## Finding a crystal with a wanted minimum direct gap among crystals that contain gallium

Goal of this workflow: among 9 crystals that contain gallium, find one whose minimum direct gap is within 0.030 eV of 1.803 eV. The candidates are calculated one at a time in Quantum ESPRESSO 7.5 at the PBE+D3(BJ) level. Each candidate's mean nearest-neighbour distance is known from previous calculations and is listed below.

```
candidate          mean nearest-neighbour distance (Å)
Ga2AsP (P-4m2)                                  2.3918
GaP (zinc blende)                               2.3599
ZnGa2Se4 (I-4)                                  2.4364
GaAl3As4 (P-43m)                                2.4549
AlGaSeS (P3m1)                                  2.3962
GaSBr (Pmmn)                                    2.4553
GaIn3TeSe3 (P3m1)                               2.6527
AlGaB2N4 (Pmm2)                                 1.6876
Ga2SeS (P6_3mc)                                 2.4079
```

The search draws on a trend seen in earlier results for crystals that contain gallium: a larger mean nearest-neighbour distance mostly comes with a smaller minimum direct gap.

To begin, we calculate GaAl3As4 and obtain 1.293 eV. The result is below the target. Next is GaP, whose mean nearest-neighbour distance is smaller at 2.3599 Å, and it comes out at 1.821 eV. That matches 1.803 eV within the tolerance, so this crystal is the one, found after two runs.